# Finding the biaxial strain in the (001) plane that gives BiSbSeO2 (Cmmm) a target volume per atom

Calculations with PBEsol in SIESTA 5.4.2 are used to find out at which biaxial strain in the (001) plane the volume per atom of BiSbSeO2 (Cmmm) equals 17.4 Å³, to within 0.1 Å³. Only the settings -2.25, -1.5, -0.75 and 0 % can be computed.

A first run is made at 0 %. It gives 18.0 Å³.
The current result is too high. Since stretching a crystal usually gives it more volume, the next setting is chosen on the side that corrects this, which is −1.5 %. It gives 17.6 Å³.
A straight line through the last two runs reaches the target at about −2.25 %. The nearest available setting is −2.25 %, which gives 17.4 Å³.
The search is complete after three runs, because this value is within the tolerance.